**A crystal with a given minimum direct gap among crystals that contain phosphorus**

Which of 11 crystals that contain phosphorus has a minimum direct gap of 0.57 eV, within 0.05 eV? The minimum direct gap is calculated with G0W0@PBE in VASP, one candidate at a time. The geometries come from an earlier relaxation with PBE. Each candidate's mean atomic mass is known beforehand and given below.

\begin{tabular}{lr}
\hline
candidate & mean atomic mass (u) \\
\hline
Li2TaPO6 (P4/m) & 32 \\
GaBP2 (P3m1) & 36 \\
Na2AuP (Cmcm) & 68 \\
AlBP2 (P3m1) & 25 \\
Al2Ga4Sb3P3 (P-4m2) & 66 \\
Ga2AsP (P3m1) & 61 \\
AlGaIn2AsP3 (Pmm2) & 62 \\
GaIn3P4 (P-4m2) & 67 \\
AlGaIn2P4 (P-4m2) & 56 \\
Al3BP4 (P-43m) & 27 \\
Ga4As3P (P3m1) & 67 \\
\hline
\end{tabular}

Among crystals that contain phosphorus, a higher mean atomic mass has mostly gone with a smaller minimum direct gap in earlier results, and the choice follows this.

1. The first run, for GaBP2, gives 1.71 eV.
2. Too high, hence AlGaIn2P4, with mean atomic mass 56 u, which is higher. It gives 1.78 eV.
3. The result for AlGaIn2P4 moved away from the target, against the rule of thumb, so mean atomic mass is not all that counts. The search continues. To come down, the search turns to a higher mean atomic mass: Na2AuP (mean atomic mass 68 u) yields 0.58 eV.

So this crystal is the one sought.